## Ba2HfTiO6 (P4mm): finding the biaxial strain in the (001) plane that gives a chosen band gap

The target is a band gap of 2.52 eV for Ba2HfTiO6 (P4mm), to within 0.01 eV. Runs with PBEsol in VASP at different values of the biaxial strain in the (001) plane are used to locate it. We were able to run the calculations at -2.4, -1.2, 0, +1.2 and +2.4 %, and at no other settings.

A first calculation at 0 % gives a value of 2.46 eV. Because the value lies below the target and the direction is not yet known, we add a run at +1.2 %. It yields 2.40 eV. From a straight line through the latest two values, the target falls at roughly -1.2 %. Running the nearest setting, -1.2 %, gives 2.52 eV. Since this matches the target of 2.52 eV within the tolerance, no further runs are needed.